Tuning the in-plane stress of WMo3Se3S5 (P3m1) by biaxial strain in the (0001) plane

Which biaxial strain in the (0001) plane gives WMo3Se3S5 (P3m1) an in-plane stress of 2.064 GPa within 0.500 GPa? Calculations with MACE-MPA-0+D3(BJ) in MACE answer this. The accessible settings are limited to -1.6, -0.8, +0.8 and +1.6 %.

Starting from +1.6 % gives 4.271 GPa.

The current value is too high. It is known that more stretching needs more tensile stress. Accordingly, +0.8 % comes next and yields 2.221 GPa.

The tolerance is met, and the search concludes.